Task: find the biaxial strain in the (0001) plane at which the minimum direct gap of AlGa2P3 (P3m1) reaches 1.979 eV, within 0.030 eV. We answer this with PBE+D3(BJ)+SOC calculations in GPAW 26.7.0. The structures used here come from an earlier relaxation with PBEsol, which is another method. You can run the calculation at -1, 0, +1 and +2 %, but at no other setting.

The first run is at +2 %. It gives 1.566 eV. The first run used the setting at one end of the range, and its value is too low. Only settings on one side are left. The next run uses 0 %. It gives 1.992 eV. That meets the target of 1.979 eV. No more runs are needed.